We searched 14 crystals that contain germanium for a crystal whose formation energy equals -2.22 eV/atom to within 0.10 eV/atom, calculating one candidate at a time with PBE in VASP.

Previously calculated values of the volume per atom for the candidates are summarised below.

| candidate | volume per atom (Å³) |
|---|---|
| MgZnSiGeN4 (P1) | 11.28 |
| Si2GeSnN4 (I-4) | 12.91 |
| Li8TiGeO8 (Amm2) | 10.02 |
| Si4Ge3Sn (Fmm2) | 23.26 |
| YGa3NiGe (I4mm) | 17.85 |
| VW2Ge6 (C2/m) | 15.28 |
| WSiGe (I4mm) | 14.55 |
| BaHfInGe2 (Cmmm) | 25.65 |
| NbW4Si9Ge (I4mm) | 14.06 |
| TiGeO4 (P2_1/c) | 10.23 |
| SrGeTeS6 (P312) | 25.54 |
| Si2GeC (P-4m2) | 15.31 |
| Ge6TeSe3S2 (Cm) | 25.86 |
| Ge4Pb7C3 (R3m) | 27.07 |

For crystals that contain germanium, previous results indicated that a larger volume per atom was mostly accompanied by a higher formation energy. This trend was used to choose the next candidate.

1. For Si2GeSnN4, the first crystal calculated, the result was -0.22 eV/atom.
2. As the last result was too high, the search moved to a smaller volume per atom and took Li8TiGeO8 (10.02 Å³), giving -2.23 eV/atom.

This crystal was therefore the one sought, and the search ended.